This section searches 10 crystals of space group P4/mmm that contain platinum for an elastic constant C11 of 265 GPa, with a tolerance of 5 GPa. We compute the elastic constant C11 of one candidate after another with r2SCAN in the unnamed plane-wave code.

The table below lists the formation energy for every candidate, taken from earlier calculations.

| candidate | formation energy (eV/atom) |
|---|---|
| Al6Cu3PtRu2 | -0.59 |
| TaAlPt2 | -0.84 |
| Al6Co3PtRu2 | -0.68 |
| Ta2PtW | -0.30 |
| Al2PtRh | -1.07 |
| Cu2PtW | 0.33 |
| Mn4Co3Pt | -0.29 |
| PtWMo2 | -0.05 |
| Al6Ni3PtRu2 | -0.77 |
| Al5Co4Pt | -0.62 |

Earlier calculations on crystals of space group P4/mmm that contain platinum reveal a trend: the crystals with a higher formation energy mostly show a higher elastic constant C11 as well. The search follows this trend.

We begin with Cu2PtW, which gives 301 GPa. The value lies above the target. We therefore choose PtWMo2, with a lower formation energy of -0.05 eV/atom, and obtain 386 GPa. Here PtWMo2 departs from the expected trend and moves away from the target, so more than the formation energy matters. The search continues. We are above the target and move to TaAlPt2, whose formation energy of -0.84 eV/atom is lower. This gives 264 GPa. The result meets the target of 265 GPa, so this crystal is the one sought.